For Rb2Se (antifluorite), we want a band gap of 2.47 eV (within 0.02 eV) and ask which pressure gives it. Calculations with SCAN in VASP were used to find out. Only the settings 0, 1, 2 and 4 GPa were possible for the runs.

The run at 0 GPa comes out at 2.15 eV. The value from the first run, at the extreme setting, was too low. With only one direction left to go, we moved on to 1 GPa. This run gave 2.25 eV. Drawing a straight line through the last two results puts the target near 3.2 GPa, so we ran the closest available setting, 4 GPa, and got 2.46 eV. That lies within the tolerance of the target, so no more runs are needed.